Screening of crystals of space group P3m1 for a specified minimum direct gap

To determine which of 9 crystals of space group P3m1 has a minimum direct gap of 1.2 eV (tolerance 0.1 eV), successive G0W0@LDA calculations were performed in ABINIT 10.8.3, one candidate at a time. All calculations were carried out on structures relaxed beforehand with PBEsol.

The following table gives the known mean atomic mass of each candidate.

\begin{tabular}{lr}
\hline
candidate & mean atomic mass (u) \\
\hline
Al2GaP3 & 36.1 \\
Al2GaAs3 & 58.1 \\
AlIn2P3 & 58.3 \\
CdZnS2 & 60.5 \\
ZnCd2SeS2 & 72.2 \\
Al2GaN3 & 27.6 \\
Al2GaSb3 & 81.5 \\
AlGa2AsP2 & 50.5 \\
Cd3SeS2 & 80.1 \\
\hline
\end{tabular}

Earlier data for crystals of space group P3m1 suggest that the mean atomic mass and the minimum direct gap vary in opposite directions: where the mean atomic mass is higher, the minimum direct gap is mostly smaller. The choice of candidates followed this pattern. The search started with Al2GaN3, yielding 4.4 eV. With the result above the target, the search moved to Cd3SeS2, whose mean atomic mass is higher at 80.1 u, and obtained 1.2 eV. Cd3SeS2, at 1.2 eV, fulfils the criterion, and the search concluded after two runs.